Screening crystals of space group I4/m by band gap

Goal: a band gap of 2.3 eV, within 0.1 eV, among 11 crystals of space group I4/m. Candidates are calculated singly with LDA in the unnamed code. Table: mean nearest-neighbour distance for each candidate, taken from earlier calculations.

| candidate | mean nearest-neighbour distance (Å) |
|---|---|
| Ca2TaBiO6 | 2.09 |
| Sr2HfSnO6 | 2.14 |
| TaPb2BiO6 | 2.13 |
| Sr2ZrTiO6 | 2.08 |
| ZnAl2SiO6 | 1.77 |
| Sr2HfPbO6 | 2.15 |
| ZnIn2SiO6 | 1.85 |
| Sr2CaRuO6 | 2.05 |
| Sr2TiMoO6 | 2.09 |
| Ba2TaBiO6 | 2.16 |
| Sr2TaBiO6 | 2.12 |

For crystals of space group I4/m, earlier results link mean nearest-neighbour distance and band gap: where the mean nearest-neighbour distance is larger, the band gap is mostly larger. This trend guides the choice.

We start with Sr2TaBiO6 and obtain 2.5 eV.

Above the target: the next choice is Ca2TaBiO6, with a smaller mean nearest-neighbour distance of 2.09 Å, giving 2.3 eV.

That meets the tolerance. The search ends here after two runs.